Finding the strain along [0001] under uniaxial stress at which LiCoO2 (R-3m) reaches a given mean nearest-neighbour distance

At what strain along [0001] under uniaxial stress does the mean nearest-neighbour distance of LiCoO2 (R-3m) reach 1.956 Å, to within 0.001 Å? We answer this with calculations using PBEsol in VASP 6.6.1. Only the settings 0, +1.5, +3 and +4.5 % are open to calculation, so the search proceeds over this list alone.

At 0 %, the starting point, the result is 1.951 Å. So far the value is too low. Since stretching a crystal usually moves its atoms apart, the next setting should lie on the side that corrects this, and we therefore try +1.5 %, which gives 1.956 Å. This is within the tolerance of the target, so the search ends here.